Lanthanum-doped crystals that contain oxygen screened by change in volume per atom

The task is to find, among 11 lanthanum-doped crystals that contain oxygen, one with a change in volume per atom of 1.160 %, within 0.200 %. Candidates are calculated one after another with r2SCAN in the unnamed code. The table below gives the distance to the site's neighbours for each candidate, taken from earlier calculations.

| candidate | crystal structure | defect | mean distance to neighbours (Å) |
|---|---|---|---|
| Sr2GeO4 | Ama2 | La-doped, cell of 28 atoms | 2.268 |
| Y3TaO7 | Cmcm | La-doped, cell of 44 atoms | 2.547 |
| BaBiO3 | C2/m | La-doped, cell of 30 atoms | 2.460 |
| SrCu2O3 | Pmmn | La-doped, cell of 48 atoms | 2.559 |
| Ba2AlOsO6 | Fm-3m | La-doped, cell of 30 atoms | 2.721 |
| TiO2 | I4_1/amd | La-doped, cell of 30 atoms | 2.316 |
| BaZnSO | Cmcm | La-doped, cell of 32 atoms | 2.550 |
| CaHf2PbO6 | Imm2 | La-doped, cell of 40 atoms | 2.484 |
| MgZn2O3 | Pmm2 | La-doped, cell of 48 atoms | 2.267 |
| ThSiO4 | I4_1/amd | La-doped, cell of 48 atoms | 2.482 |
| SrO2 | Cmcm | La-doped, cell of 36 atoms | 2.483 |

We can use a trend from earlier results for lanthanum-doped crystals that contain oxygen: those with a larger distance to the site's neighbours mostly show a smaller change in volume per atom.

1. La-doped TiO2 is the first candidate. Its result is 7.590 %.
2. Since the result is above the target, the next candidate should have a larger distance to the site's neighbours. We choose La-doped Ba2AlOsO6 (2.721 Å), which gives -1.083 %.
3. The result lies below the target, so we pick La-doped SrCu2O3, whose distance to the site's neighbours of 2.559 Å is smaller. Its result is 0.004 %.
4. Because the last result is too low, the next choice is La-doped CaHf2PbO6, a crystal with a smaller distance to the site's neighbours (2.484 Å). It gives 1.127 %.

This crystal meets the target within the tolerance, and no further candidates need to be checked.